Volume per atom of ScCu3Se3 (R-3) as a function of biaxial strain in the (0001) plane

We seek the biaxial strain in the (0001) plane at which ScCu3Se3 (R-3) has a volume per atom of 19.30 Å³, to within 0.06 Å³. The volume per atom is calculated with r2SCAN using VASP. Consider only -1.5, 0, +1.5 and +3 %, since runs at any other setting are not possible here.

At 0 %, the calculation yields 18.52 Å³. With the value too low, the next setting is chosen on the side indicated by the fact that stretching a crystal usually gives it more volume. This is +1.5 %, and the result is 18.89 Å³. The line through the two most recent results meets the target at roughly +3.2 %. Rounded to an available setting, this is +3 %, giving 19.28 Å³. This lies within the tolerance, and the search ends.